The task: among 11 crystals of space group F-43m, find one with a density of states near the Fermi level of 0.784 states/eV per atom, within 0.050 states/eV per atom. Each candidate is calculated in turn with PBEsol in GPAW 26.7.0. Earlier calculations give the mean nearest-neighbour distance of each candidate. The table lists them.

```
candidate	mean nearest-neighbour distance (Å)
HfCo4Mo	2.49
Li2AlAg	2.71
CeZrNi4	2.60
NbCo4W	2.46
AlCuPtRh	2.62
MgZrInRu	2.86
CaHfFe4	2.61
Li2AgPb	2.87
ScHfGaAu	2.90
ZnGaAgPt	2.70
Mn2PtMo	2.61
```

Earlier results for crystals of space group F-43m show a trend. Those with a larger mean nearest-neighbour distance mostly have a lower density of states near the Fermi level. This guides the choice. Candidate one is MgZrInRu. Its calculated density of states near the Fermi level is 0.692 states/eV per atom. Too low. We move to a smaller mean nearest-neighbour distance and pick Li2AlAg (2.71 Å). The result is 0.321 states/eV per atom. Li2AlAg did not follow the trend. Its result lies further from the target. Clearly mean nearest-neighbour distance is only part of the picture. The search goes on. Since the result was too low, we chose CaHfFe4, with a smaller mean nearest-neighbour distance (2.61 Å). Its result was 0.788 states/eV per atom. Close enough. This is the crystal with a result near 0.784 states/eV per atom, and no more candidates are needed.